Using PBEsol in the unnamed code, we calculate the Debye temperature of 11 crystals of four elements one at a time until we find one that reaches 436.17 K within 10.00 K. The following table summarises the volume per atom for all candidates, as obtained in earlier calculations.

| candidate | structure | volume per atom (Å³) |
|---|---|---|
| Al2Ga3InN6 | P31m | 11.636 |
| TiCo3Rh3Mo | P4mm | 12.452 |
| MgZn3Te2Se2 | P3m1 | 26.182 |
| Ga4B2Sb3As3 | P3m1 | 22.375 |
| Al2In2SbAs3 | Pm | 26.750 |
| HfAlCN | R3m | 10.629 |
| AlGa3Sb3P | R3m | 26.355 |
| Ti3SnPb2O9 | P-3m1 | 11.981 |
| HfAl2W3C2 | P3m1 | 13.723 |
| MgZn5Te5S | P3m1 | 27.235 |
| GaInAsP | R3m | 24.021 |

For crystals of four elements, earlier results suggest that the volume per atom and the Debye temperature tend to move in opposite directions: a larger volume per atom mostly comes with a lower Debye temperature. This helps us choose among the candidates.

The first candidate is MgZn3Te2Se2, and the calculation gives a Debye temperature of 225.88 K.

As the last result is too low, we pick HfAl2W3C2, whose volume per atom of 13.723 Å³ is smaller, and find 440.54 K.

With this result inside the tolerance, we have found the crystal we were looking for.